The search covers 9 crystals that contain germanium and stops at one whose effective hole mass is 1.7 mₑ, within 0.1 mₑ. Calculations use PBEsol in VASP, one candidate per run.

Earlier calculations provide the band gap for the candidates as follows.

| candidate | band gap (eV) |
|---|---|
| ZrSiGeN4 (I2_12_12_1) | 2.61 |
| SiGe2SnO8 (Cmm2) | 1.72 |
| ZrHfGeSnO8 (Pm) | 2.04 |
| GeSnF4 (C222_1) | 3.44 |
| Ge3N2O3 (Cmc2_1) | 1.35 |
| Zr4PdPt3Ge4 (P-43m) | 0.99 |
| Zr2GeSnO8 (I-42m) | 2.48 |
| SiGeSnS6 (P2) | 1.08 |
| Zr3Ge3N8 (R-3m) | 1.14 |

The choice of candidate follows a trend from earlier results for crystals that contain germanium: where the band gap is larger, the effective hole mass is mostly larger as well.

The first run, for Zr3Ge3N8, yields an effective hole mass of 0.7 mₑ. Since the value is below the target, a crystal with a larger band gap is chosen next. This is ZrSiGeN4, at 2.61 eV, and it gives 0.9 mₑ. The result is too low, so the next candidate has a larger band gap: GeSnF4, with 3.44 eV. It gives 1.8 mₑ. With this value inside the tolerance, the crystal is the one sought, and the workflow finishes after three runs.